### Screening crystals that contain aluminium by elastic constant C12

We want to find, among 12 crystals that contain aluminium, a crystal whose elastic constant C12 is 140 GPa, allowing 4 GPa. The elastic constant C12 is calculated for one candidate after another with PBEsol in Quantum ESPRESSO.

From earlier calculations we already know the formation energy of every candidate. They are collected here.

```
candidate,structure,formation energy (eV/atom)
TiAl2,fluorite,0.2723
NbAlO4,I-4m2,-2.8319
YAl2InO6,P-3m1,-2.8310
Sc4AlN5,I4/mmm,-1.8876
Y2ScAlN4,R-3m,-1.6771
Al2SbP,R-3m,-0.1665
Al2NiRu,Heusler,-0.6664
AlBP2,P3m1,-0.2027
Y2ScAlO6,R-3,-3.4896
Sc3Al3Ga2Ir,P-62m,-0.8126
ScAl2InN4,P4mm,-1.0379
HgAl2Se4,I-4,-0.6622
```

For crystals that contain aluminium, earlier results suggest that where the formation energy is higher, the elastic constant C12 is mostly lower. That points us toward the next candidate.

1. We start with ScAl2InN4, which gives 61 GPa.
2. Too low. The next candidate, Y2ScAlO6, has a lower formation energy of -3.4896 eV/atom and gives 140 GPa.

With this crystal the target of 140 GPa is met, and the search ends after two runs.